To find, among 14 crystals that contain niobium, the one with a density of states near the Fermi level of 0.606 states/eV per atom, within 0.020 states/eV per atom, I calculated the candidates one by one using r2SCAN in VASP. Earlier calculations give the volume per atom for every candidate, and I have collected these in the following table.

```
candidate      structure  volume per atom (Å³)
TiTaNbC3            P3m1                 10.88
Zr2TiNbSi2C2        Pmm2                 15.41
Ta2NbGe3           P-3m1                 17.93
Ta3NbRu4            Pmmm                 15.87
Nb2GaC          P6_3/mmc                 14.43
Nb5Te4              I4/m                 22.18
Nb3MoN4            P-6m2                 10.51
ZrNb2MoN4           P3m1                 10.98
KNbCdWO6           F-43m                 12.47
Nb2AlCu             Pmmm                 15.75
Nb3Ge         Cu3Au type                 17.06
TaNbRe2             C2/m                 16.15
TiNbSi2Ge2            C2                 15.13
NbHN              Pmn2_1                  9.38
```

Since earlier results for crystals that contain niobium show that a larger volume per atom mostly comes with a higher density of states near the Fermi level, I let this guide the choice. To begin with I took Zr2TiNbSi2C2, which gave 0.466 states/eV per atom. To bring the value up, the next candidate needed a larger volume per atom, so I took Ta2NbGe3 (17.93 Å³), which gave 0.610 states/eV per atom. That makes this crystal the one being looked for, and the search stops here.